# Finding a wanted cohesive energy among crystals that contain carbon

The aim is to find, among 12 crystals that contain carbon, one with a cohesive energy of 4.4 eV/atom ± 0.1 eV/atom. Candidates are calculated one by one with PBEsol in VASP. All structures had first been relaxed using HSE06.

The candidates and their known mean atomic mass are listed here.

| candidate | mean atomic mass (u) |
|---|---|
| CdCN2 (R-3m) | 38 |
| SiC (wurtzite) | 20 |
| BeCN2 (I-42d) | 12 |
| AgCSN (R3m) | 41 |
| GeSnC2 (P-4m2) | 54 |
| MgZnC2N4 (P2/m) | 21 |
| GeSiC2 (P-4m2) | 31 |
| Si6GeC5 (P31m) | 25 |
| ZnCN2 (R-3m) | 26 |
| HgCN2 (R-3m) | 60 |
| AgTeCN (R3m) | 65 |
| MgCN2 (R-3m) | 16 |

Earlier data on crystals that contain carbon show a trend. A higher mean atomic mass mostly comes with a lower cohesive energy. CdCN2 is calculated first. The cohesive energy is 5.0 eV/atom. To bring the value down, a crystal with a higher mean atomic mass is chosen. This is GeSnC2 (54 u), which gives 5.4 eV/atom. The result for GeSnC2 moved away from the target, against the rule of thumb. The mean atomic mass is not all that counts. The search continues. To bring the value down, a crystal with a higher mean atomic mass is chosen. This is AgTeCN (65 u), which gives 4.4 eV/atom. This crystal is the one that was looked for.